For a set of 12 films that contain lead, the task is to find one with a minimum direct gap of 0.8 eV, within 0.1 eV. Candidates are calculated one by one with PBEsol in GPAW.

Values of mean nearest-neighbour distance from earlier calculations are collected for all candidates in the following table.

| candidate | crystal structure | film | mean nearest-neighbour distance (Å) |
|---|---|---|---|
| YVPb2O6(010) | Amm2 | 9.3 Å | 1.9701 |
| PbS(001) | rock salt | 5.9 Å | 2.6561 |
| PbCO3(010) | Pnma | 7.7 Å | 1.5167 |
| SnPbF4(001) | – | 8 Å, Sn at the surface | 2.2725 |
| ZnPbS2(010) | Cm | 3.7 Å | 2.3563 |
| Pb2TeS(110) | P4/mmm | 6.3 Å | 2.8286 |
| CdPbTe2(11-20) | R-3m | 8.8 Å | 2.8507 |
| MgPbSeC(11-20) | R3m | 3.9 Å | 2.2220 |
| SnPb2TeSe2(100) | Imm2 | 4.4 Å | 2.8103 |
| CdPb2SeS2(10-10) | P-3m1 | 14.2 Å | 2.7289 |
| Pb5TeSe4(100) | C2/m | 12.6 Å | 2.8903 |
| SrPbTe2(110) | – | 9 Å, Pb at the surface | 3.1239 |

The choice was guided by earlier results for films that contain lead, among which those with a larger mean nearest-neighbour distance mostly have a smaller minimum direct gap.

The first calculation, for CdPb2SeS2(10-10), gives 1.0 eV. Since the value is too high, the next candidate is Pb2TeS(110), with a larger mean nearest-neighbour distance of 2.8286 Å. Its result is 0.8 eV. This crystal meets the target within the tolerance, which ended the search after two runs.